**Screening crystals of space group Pmn2_1 for a target formation energy**

r2SCAN calculations in the unnamed plane-wave code, one candidate at a time, seek a formation energy of -1.3565 eV/atom (within 0.0400 eV/atom) among 11 crystals of space group Pmn2_1.

The table lists the mean nearest-neighbour distance of each candidate, as obtained in earlier calculations.

| candidate | mean nearest-neighbour distance (Å) |
|---|---|
| LiAgCl2 | 2.4052 |
| ZnHgSe2 | 2.5013 |
| TiV2WO10 | 1.7354 |
| NiRu3SiGe | 2.4171 |
| Ti2NiPtSi2 | 2.4317 |
| OsTeSe | 2.5243 |
| PtSnSb | 2.6717 |
| SrIr2PbO6 | 2.1036 |
| Zn2SeS | 2.3622 |
| Ga2AsP | 2.3817 |
| NbWC | 2.1318 |

Among crystals of space group Pmn2_1, those with a larger mean nearest-neighbour distance have mostly had a higher formation energy in earlier results, and the choice of candidates follows this. Ti2NiPtSi2 comes first and gives -0.9671 eV/atom. This is too high, so a crystal with a smaller mean nearest-neighbour distance comes next: Zn2SeS, with 2.3622 Å. It gives -0.9094 eV/atom. Contrary to the rule of thumb, the value for Zn2SeS departs from the target. Other factors than mean nearest-neighbour distance matter, and the search goes on. To bring the value down, SrIr2PbO6 with a smaller mean nearest-neighbour distance (2.1036 Å) is calculated next: -1.3516 eV/atom. This crystal meets the target -1.3565 eV/atom within the tolerance and ends the search after three runs.